Among 11 crystals that contain rubidium, one with a minimum direct gap of 2.742 eV is sought. The tolerance is 0.100 eV. Candidates are calculated one after the other with PW91 in GPAW 26.7.0. The geometries were not relaxed in these runs. They had been relaxed with PBE before.

Each candidate's mean atomic mass is given in the following table.

```
candidate,mean atomic mass (u)
RbAgSe (I4/mmm),90.8
CsRbZrCl6 (F-43m),58.0
RbAgS (I4/mmm),75.1
Rb2PbO3 (Cmc2_1),71.0
RbHO (Cmcm),34.2
Rb2PtC2 (P-3m1),78.0
Rb4AgCl5 (Immm),62.7
Cs3Rb3Br2O2 (Fmmm),84.7
RbAgO (I4/mmm),69.8
RbAsF6 (R-3),34.3
Cs3Rb2KBr3Cl3 (Cmm2),79.6
```

Earlier results cover crystals that contain rubidium. In them, a smaller minimum direct gap usually accompanies a higher mean atomic mass. That trend guides which candidate comes next.

RbAsF6 is calculated first. Its minimum direct gap is 4.921 eV. The result is above the target. So a crystal with a higher mean atomic mass comes next: Rb4AgCl5, at 62.7 u. It yields 2.764 eV. It matches the target of 2.742 eV. The search stops after two runs.